This example asks at which biaxial strain in the (010) plane the strain normal to the plane of Ti2N2O (Cmc2_1) equals 2.490 %, to within 0.300 %. We answer it by calculations in SevenNet 0.13.0 with SevenNet-l3i5. Calculations are available only at the following settings: -1.5, -0.75, +0.75 and +1.5 %.

A first run at +1.5 % yields -2.447 %. The value so far is too low. Since a crystal that is stretched in a plane usually gets thinner across it, the next setting should lie on the side this indicates, so we try -0.75 %. It gives 1.265 %. Taking the last two runs and joining them with a straight line, we expect the target at roughly -1.49 %. The closest available setting, -1.5 %, gives 2.562 %. With this, the target of 2.490 % is met within the tolerance, and the search is complete.